# Finding a crystal with a chosen minimum direct gap among crystals that contain tungsten

Here we search among 14 crystals that contain tungsten for a minimum direct gap of 1.452 eV. A result within 0.030 eV counts as a match. We calculate the candidates one after another with optB88-vdW in CP2K 2026.2. The crystal structures used here were relaxed beforehand with a different method, PBE+D3(BJ).

To guide the search, we can use the mean atomic mass, which is known for all candidates. Here it is:

| candidate | mean atomic mass (u) |
|---|---|
| W2TeS3 (P3m1) | 98.6 |
| W2Mo2Se7S (P3m1) | 95.4 |
| WMoS4 (Pmma) | 68.0 |
| WMoS4 (P-6m2) | 68.0 |
| W2TeSe3 (Pmc2_1) | 122.0 |
| WMoSe2S2 (Pm) | 83.6 |
| W2TeSe3 (Pmn2_1) | 122.0 |
| WMoTe2Se2 (P3m1) | 115.5 |
| WMo3S8 (P-6m2) | 60.7 |
| W4Te3S5 (Cm) | 106.5 |
| WMo3Se8 (Imm2) | 92.0 |
| WMoSe4 (P-6m2) | 99.3 |
| WMoTeSe3 (Pmn2_1) | 107.4 |
| W4Se3S5 (P3m1) | 94.4 |

Earlier results for crystals that contain tungsten show that those with a higher mean atomic mass mostly have a smaller minimum direct gap. We can use this to guide our choice among the candidates.

We start with W2TeSe3 (Pmc2_1), whose minimum direct gap comes out as 1.013 eV. Too low, so next comes WMo3Se8 with a lower mean atomic mass of 92.0 u, giving 1.183 eV. Since the value is too low, a crystal with a lower mean atomic mass is chosen next. This is WMoS4 (P-6m2), with 68.0 u, and it gives 1.571 eV. To bring the value down, a crystal with a higher mean atomic mass is needed. WMoSe2S2, with a mean atomic mass of 83.6 u, gives 1.470 eV. We can stop here: this crystal meets the target of 1.452 eV.